**Search for the strain along a shortest lattice vector under uniaxial stress that gives PdPtSe2S2 (single layer) a target electron affinity**

At which strain along a shortest lattice vector under uniaxial stress does PdPtSe2S2 (single layer) have an electron affinity of 4.29 eV? A deviation of up to 0.01 eV is accepted. The search uses PBEsol calculations run in GPAW 26.7.0. Runs are possible only at the following settings: 0, +0.75, +1.5 and +2.25 %.

At 0 %, the first run gives 4.11 eV.
Step one took the extreme setting. The value came out too low. This leaves settings on a single side. +1.5 % is chosen next. The result is 4.22 eV.
Drawing a straight line through the last two runs puts the target at about +2.45 %. The run is made at +2.25 %, as close as possible. It gives 4.29 eV.
This matches the target of 4.29 eV closely enough. The search ends.